Target: a bulk modulus of 66.0 GPa within 2.0 GPa for YS (rock salt). Variable: share of Y replaced by Pb. Calculations: PBEsol, Quantum ESPRESSO. Given: calculations can be carried out at 0, 25, 50, 75 and 100 % and at no intermediate or further setting.

First result, at 100 %, is 60.2 GPa. The starting setting was at one end of the range, and it fell short. Hence only settings on the opposite side are left, and 50 % is tried next, giving 74.9 GPa. A straight line through the last two runs reaches the target at about 80 %. The nearest available setting is 75 %, which gives 65.6 GPa. This is close enough to the target, and the search ends here after three runs.